**Setting the bulk modulus of AlN (wurtzite) by adjusting the biaxial strain in the (0001) plane**

The aim is to find the biaxial strain in the (0001) plane at which the bulk modulus of AlN (wurtzite) equals 151.73 GPa to within 3.00 GPa. I use PBEsol calculations carried out with Quantum ESPRESSO. Calculations were feasible at 0, +1.5, +3 and +4.5 % and at no other setting.

I start at 0 % and obtain 201.89 GPa. I began at an extreme of the setting range and obtained a value above the target. That left settings on one side only, and I continued with +3 %, which yielded 167.53 GPa. A linear estimate from the last two points gives about +4.4 %. I therefore run at +4.5 %, the nearest available setting, and get 151.58 GPa. This matches the target of 151.73 GPa within the tolerance, so I stopped the search after three runs.